## On the biaxial strain in the (001) plane at which Sc2Al3Mo4C3 (Cmcm) attains a set volume per atom

Target: a volume per atom of 14.57 Å³ for Sc2Al3Mo4C3 (Cmcm), within 0.03 Å³, reached by adjusting the biaxial strain in the (001) plane. Each run is a PBE calculation in GPAW 26.7.0. The available settings are limited to -1.6, -0.8, 0, +0.8 and +1.6 %.

A first run at 0 % gives 14.28 Å³.

So far the result is too low. It is known that stretching a crystal usually gives it more volume. The next setting was therefore +1.6 %, which gave 14.57 Å³.

This result lies within the tolerance, so no further runs are needed. Total: two runs.